Elastic constant C33 as a criterion for choosing among crystals that contain gadolinium

For 13 crystals that contain gadolinium, the elastic constant C33 is not yet known. The crystal that reaches 174.28 GPa, within 5.00 GPa, is located by calculating the candidates successively with SevenNet-0 in SevenNet.

Previous calculations have established the mean nearest-neighbour distance of all candidates. The values are collected in the table that follows.

| candidate | structure | mean nearest-neighbour distance (Å) |
|---|---|---|
| Gd2AuSn4 | P-4m2 | 3.010 |
| Gd2CuS4 | I4/mmm | 2.472 |
| GdLuO3 | P3m1 | 2.261 |
| Gd2GaAu2P | P-6m2 | 2.765 |
| Gd2GaAu2Sb | P-6m2 | 2.855 |
| Gd2AuSb4 | P-4m2 | 2.982 |
| GdPtBi | P4_2/mmc | 2.970 |
| LaGdO3 | P3m1 | 2.367 |
| LaGdAs2O8 | I-4m2 | 1.840 |
| SrGdCu10 | P6/mmm | 2.587 |
| GdScTe2 | R-3m | 2.977 |
| NaGdSeS | R3m | 2.871 |
| GdMn2AlAs | I4mm | 2.547 |

For crystals that contain gadolinium, previous results indicate that the elastic constant C33 is mostly lower where the mean nearest-neighbour distance is larger. The choice of the next candidate is based on this trend.

Starting with Gd2AuSn4, one obtains an elastic constant C33 of 65.56 GPa.

This is too low, so a crystal with a smaller mean nearest-neighbour distance is taken next: LaGdO3, whose mean nearest-neighbour distance is 2.367 Å. It gives 140.67 GPa.

The value lies below the target. The search therefore turns to GdLuO3, whose mean nearest-neighbour distance of 2.261 Å is smaller, and obtains 172.76 GPa.

With 172.76 GPa, GdLuO3 reaches the target after three runs.